The following question is considered: at which pressure is a lattice parameter c of 11.002 Å obtained for Zr2N2O (I4/mmm), within 0.003 Å? It is answered by calculations with PBEsol in VASP 6.6.1. The settings open to calculation are restricted to 0, 1.5, 3 and 4.5 GPa.

A first calculation is made at 0 GPa, giving 11.023 Å. Because the current result is too high and pressure usually shortens the lattice parameters, the search proceeds to 3 GPa. The value found there is 10.987 Å.

From a straight line through the two most recent results, the target is expected at about 1.7 GPa. At 1.5 GPa, the closest setting available, 11.004 Å is obtained. With this result the target of 11.002 Å is reached within the tolerance, and the search is ended.